The question addressed is at which share of In replaced by Al the lattice parameter a of InS (Pnnm) reaches 4.39 Å, within 0.01 Å. This is answered by PBEsol calculations in VASP 6.6.1. The choice of setting is confined to 0, 25, 50 and 75 %, as runs cannot be performed anywhere else.

A first run was made at 75 %, giving 4.58 Å. As the value from the first run, made at the edge of the available settings, was too high, only settings on one side are left to be considered. The run with 50 % gives 4.51 Å.

According to a straight line through the last two points, the target lies at about 7 %. A run at the nearest setting, 0 %, yielded 4.39 Å. This agrees with the target of 4.39 Å within the tolerance. The search is therefore completed, after three runs.